### Using strain along [001] under uniaxial stress to steer BN (zinc blende) toward a chosen volume per atom

The aim is to find the strain along [001] under uniaxial stress at which BN (zinc blende) has a volume per atom of 5.994 Å³, to within 0.007 Å³. The runs use PBEsol in GPAW. We can only run the calculations at 0, +1.2, +2.4 and +3.6 %.

The search opens with a run at 0 %, which gives 5.854 Å³. The value so far is too low. Since stretching a crystal usually gives it more volume, we move to +1.2 %, which gives 5.898 Å³.

From the last two runs, a linear estimate points to +3.8 %. Rounding to the nearest available setting, we run at +3.6 % and obtain 5.993 Å³. The result matches the target within the tolerance, so we stop here.